### Finding a crystal with a chosen volume per atom among crystals of space group Pmc2_1 that contain germanium

Which of 12 crystals of space group Pmc2_1 that contain germanium has a volume per atom of 11.6 Å³, within 0.2 Å³? To find out, I calculated the volume per atom for one candidate at a time. I used PBE in VASP 6.6.1.

The mean atomic mass is already known for every candidate. It is listed in the table below.

| candidate | mean atomic mass (u) |
|---|---|
| Ba2Mn3Ge | 85.35 |
| GaCo4Ge3 | 65.42 |
| AlNi4Ge | 55.73 |
| Ni2SiGe | 54.53 |
| PtRuSiGe | 99.22 |
| FeNiGe2 | 64.95 |
| PdPtSiGe | 100.55 |
| Pt2SiGe | 122.72 |
| TmFeGe | 99.13 |
| GaNi4Ge3 | 65.30 |
| PdIrGe2 | 110.97 |
| CoNiGe2 | 65.72 |

The choice of candidate follows earlier results. For crystals of space group Pmc2_1 that contain germanium, the mean atomic mass and the volume per atom mostly rise together. First, GaCo4Ge3 is calculated. The result is 13.3 Å³. This is too high. The next choice is AlNi4Ge, which has a lower mean atomic mass of 55.73 u. Its result is 11.7 Å³. The target of 11.6 Å³ is met within the tolerance. The search over crystals took two runs.